The task is to find the biaxial strain in the (0001) plane at which Ti3SiC2 (P6_3/mmc) has a mean nearest-neighbour distance of 2.196 Å, to within 0.001 Å. The calculations use PBE in Quantum ESPRESSO. Keep in mind that runs are possible only at -1.6, -0.8, 0, +0.8 and +1.6 %.

We begin with -0.8 %, which gives 2.203 Å. So far the result is too high. We know that stretching a crystal usually moves its atoms apart, and this tells us which side to move to. The next setting is -1.6 %, and it gives 2.196 Å. That is within the tolerance, and the search ends here.